**Which of the crystals that contain tellurium reaches the wanted band gap**

The question here is which of 13 crystals that contain tellurium has a band gap of 1.95 eV, within 0.07 eV. The band gap is calculated for one candidate at a time with r2SCAN+rVV10 in VASP 6.6.1. The geometries entering the workflow had already been relaxed using HSE06, not the method of the property calculations.

The mean atomic mass of every candidate is already known and is listed in the table below.

```
candidate,structure,mean atomic mass (u)
ZnAl2Te4,P-42m,90
CaAl2Te4,P-42m,86
Al2HgTe4,P-42m,109
Mg5CdTe6,Pm,83
MgTe,R3m,76
Al2CdTe4,P-42m,97
CdTe,R3m,120
Ag2HgSiTe3O,Cm,105
Be4CdTe5,I-4m2,79
GaAgTe2,I-42d,108
MgCd2Te3,Pm,105
CdCuAgSiTe4,I-4,103
MgCd5Te6,Pm,113
```

In earlier results for crystals that contain tellurium, crystals whose mean atomic mass is higher mostly have a band gap that is smaller, which serves as a guide for the selection. For Be4CdTe5, the first crystal calculated, the band gap is 2.07 eV. This is too high, so the next candidate should have a higher mean atomic mass. The choice is Mg5CdTe6, whose mean atomic mass is 83 u, and it gives 2.49 eV. Against the rule of thumb, the result for Mg5CdTe6 lies further from the target than before, so the mean atomic mass does not account for everything. The search proceeds. With the last result too high, ZnAl2Te4 is chosen next for its higher mean atomic mass of 90 u. Its calculation gives 1.98 eV. This crystal satisfies the target within the tolerance, which ends the search after three runs.